# Adjusting the biaxial strain in the (001) plane to set the volume per atom of NbAg (P4/nmm)

In this section, the biaxial strain in the (001) plane was sought at which the volume per atom of NbAg (P4/nmm) reached 18.00 Å³ to within 0.02 Å³. The runs were made with r2SCAN in VASP 6.6.1. Only the settings -1, -0.5, 0, +0.5 and +1 % were open to calculation.

The first run, at 0 %, gave 17.91 Å³.
The current result was too low. As stretching a crystal usually gives it more volume, the setting was moved to +1 %, where the value came out at 18.09 Å³.
By a linear estimate through the last two points, the target lay at about +0.50 %. At +0.5 %, the nearest setting that could be used, the result was 18.00 Å³.
With this value inside the tolerance, the search was complete after three runs.